Which of 11 crystals that contain lutetium has a minimum direct gap of 5.391 eV, within 0.100 eV? The minimum direct gap is calculated with HSE06 in the unnamed plane-wave code for one candidate at a time. Structural relaxation preceded these calculations and was done with r2SCAN.

For every candidate the mean atomic mass is already known, as listed below.

| candidate | structure | mean atomic mass (u) |
|---|---|---|
| LuAl2BiO6 | P4/mmm | 53.39 |
| LuNbO4 | C2/m | 55.31 |
| LuBiO4 | C2/c | 74.66 |
| LaLuO3 | P-6m2 | 72.38 |
| LuSc2AlO6 | P-6m2 | 38.79 |
| LuNbO4 | P-4m2 | 55.31 |
| LuTaO4 | C2/c | 69.99 |
| Lu2Se3 | Immm | 117.37 |
| LaLuSc2O6 | I-42m | 49.98 |
| LuInO3 | R-3c | 67.56 |
| LaLuAl2O6 | P-3m1 | 46.38 |

Since earlier results for crystals that contain lutetium show a higher mean atomic mass mostly going with a smaller minimum direct gap, the candidates are chosen accordingly.

Calculated first, Lu2Se3 gives 2.653 eV.

With the result below the target, LaLuO3 is chosen for its lower mean atomic mass of 72.38 u. It gives 3.493 eV.

That is too low, so a crystal with a lower mean atomic mass comes next: LaLuAl2O6, whose mean atomic mass is 46.38 u. It gives 5.390 eV.

Since this is within the tolerance of the target value, this crystal is the one that was looked for, found after three runs.